Searching among crystals that contain boron for a target density

Among 13 crystals that contain boron, we look for a density of 4.06 g/cm³, within 0.20 g/cm³. The density of each candidate is calculated in turn, with PBEsol in Quantum ESPRESSO 7.5. Here are the candidates together with their known mean atomic mass.

```
candidate,mean atomic mass (u)
Ta3B2C (Amm2),96.08
InB3P4 (P-4m2),33.89
Zr2TiB6 (R-3m),32.80
MgNi3B (Pm-3m),42.24
ScBSe3 (R-3c),58.54
MgTiB2O6 (R-3),18.98
Ga2InB2N5 (I-4m2),34.59
Hf2TiB6 (R-3m),52.19
GaBAs2 (Cm),57.59
B4AsP3 (I-42m),26.39
B5As2P3 (R3m),29.68
Sc3Al3GaBN8 (Pm),25.53
GaB2SbN2 (P3m1),40.19
```

Earlier results for crystals that contain boron suggest a trend: a higher mean atomic mass usually comes with a higher density. The choice of candidates follows this trend.

1. The first candidate is Ga2InB2N5, and its density comes out as 6.00 g/cm³.
2. The result is above the target, so the next candidate should have a lower mean atomic mass. We take MgTiB2O6, whose mean atomic mass is 18.98 u, and get 3.46 g/cm³.
3. A straight line through the last two results puts the target at a mean atomic mass of about 22.67 u. Of the candidates left, Sc3Al3GaBN8 comes nearest, with 25.53 u, and it gives 3.72 g/cm³.
4. A linear estimate from the last two results points to a mean atomic mass near 34.10 u. The closest remaining candidate is InB3P4 (33.89 u), which gives 3.94 g/cm³.

This crystal is the one we were looking for, since its result lies within the tolerance of the target.